At which biaxial strain in the (001) plane does the Fermi velocity of Al2Cu (antifluorite) reach 11.29 ×10⁵ m/s, within 0.02 ×10⁵ m/s? Calculations with PBEsol in FLEUR answer this. Geometries were relaxed with r2SCAN in a preceding step. Calculations can be run at -3, -2, -1 and 0 % and at no other settings.

Run 1 at −2 %: 11.16 ×10⁵ m/s.

This is too low, and one run does not show which way to go, so a second run is made at 0 %. It gives 11.40 ×10⁵ m/s.

The linear estimate from the last two runs is about −0.9 %. The next run uses the nearest available setting, −1 %, and gives 11.29 ×10⁵ m/s.

This is within the tolerance, so the search ends.